At which biaxial strain in the (010) plane does the density of Ba2ScNbO6 (Amm2) come to 6.469 g/cm³, within 0.020 g/cm³? Calculations with PBEsol in VASP 6.6.1 are used to answer this. The available settings are limited to -4.5, -3, -1.5 and 0 %.

The initial run is at 0 %. It gives 6.075 g/cm³. So far the result is too low. It is known that stretching a crystal usually lowers its density. This points to -3 % as the next setting, and it gives 6.336 g/cm³. A straight line through the last two runs reaches the target at about -4.5 %. The nearest available setting is -4.5 %, which gives 6.467 g/cm³. This is within the tolerance, and the search ends here.

For reference, all runs are tabulated below in the order of execution.

```
strain (%)  density (g/cm³)
0                     6.075
-3                    6.336
-4.5                  6.467
```